Among 15 crystals of space group Pmc2_1, we seek one whose band gap is 0.498 eV, to within 0.100 eV. Runs in Quantum ESPRESSO with LDA give the band gap candidate by candidate. A prior relaxation with PBEsol supplies the structures used here. For every candidate, the mean atomic mass is known in advance:

| candidate | mean atomic mass (u) |
|---|---|
| TaNbO5 | 50.6 |
| In2PN | 68.7 |
| TiSiO4 | 23.3 |
| BaTi2PbO6 | 53.6 |
| TiWSi2 | 72.0 |
| Ni2SiGe | 54.5 |
| GaInN2 | 53.1 |
| FeNiB2 | 34.0 |
| Mn2AsP | 53.9 |
| AlBN2 | 16.5 |
| ZnCdGeO4 | 44.9 |
| ScGaN2 | 35.7 |
| CdCuGeO4 | 44.7 |
| ZrTiO4 | 33.8 |
| ScAlN2 | 25.0 |

Earlier results for crystals of space group Pmc2_1 show a trend: as the mean atomic mass grows, the band gap mostly falls. This trend steers the choice of the next candidate. We start with In2PN. Its band gap comes out as 0.000 eV. That is too low, so the next candidate has a lower mean atomic mass: Ni2SiGe, at 54.5 u. It gives 0.000 eV. The result falls short of the target. We move to a lower mean atomic mass and pick TaNbO5 (50.6 u), which gives 2.677 eV. The linear estimate from the last two results is a mean atomic mass of about 53.8 u. The nearest remaining candidate is Mn2AsP, at 53.9 u, which gives 0.000 eV. The value is too low. Next comes GaInN2, with a lower mean atomic mass of 53.1 u, and it gives 0.560 eV. The value falls within the tolerance, which makes this the crystal the search looks for.